Finding a crystal with a chosen volume per atom among crystals of space group R-3m

Which of 9 crystals of space group R-3m has a volume per atom of 9.88 Å³, within 0.60 Å³? We calculate the volume per atom one candidate at a time with PBE in VASP 6.6.1.

For each candidate, the mean atomic mass is already available, as shown in the following table.

\begin{tabular}{lr}
\hline
candidate & mean atomic mass (u) \\
\hline
Ti3Nb2N5 & 39.94 \\
Sm2Mn2Ni15 & 67.95 \\
Cs4ZrSnI12 & 125.80 \\
InBiN2 & 87.95 \\
AlAgTe2 & 97.51 \\
Al2Co2Cu & 47.08 \\
CsRbF2 & 64.09 \\
TmFe6Co6C6 & 48.93 \\
Sm2Ga2Co5 & 81.65 \\
\hline
\end{tabular}

Previous results for crystals of space group R-3m suggest that their volume per atom mostly rises with the mean atomic mass, being larger where the mean atomic mass is higher. This relation guided which candidates were tried.

The search starts with InBiN2, for which the volume per atom is 15.11 Å³. The result is above the target, so Sm2Ga2Co5, with a lower mean atomic mass of 81.65 u, is calculated next and gives 15.38 Å³. The result for Sm2Ga2Co5 runs against the rule of thumb and away from the target, indicating that the mean atomic mass does not fully determine it. The search proceeds. Since the result lies above the target, we turn to a crystal with a lower mean atomic mass, namely Sm2Mn2Ni15 (67.95 u), which yields 12.92 Å³. A linear estimate from the last two results places the target near a mean atomic mass of 51.02 u, so we take TmFe6Co6C6, the closest remaining candidate at 48.93 u, which yields 9.48 Å³. This is the crystal that was sought, and the search ends here.